To find the biaxial strain in the (001) plane at which Mn2ZnO4 (Imma) has a volume per atom of 10.808 Å³, within 0.009 Å³, a series of PBE calculations was run in GPAW 26.7.0. Only the settings -1, -0.5, 0, +0.5 and +1 % were available for the runs.

We start at 0 %, where the calculation yields 10.897 Å³. At this point the result is too high. It is known that stretching a crystal usually gives it more volume. This points the search toward -1 %, where the value is 10.809 Å³. The value is close enough to the target, and the search ends after two runs.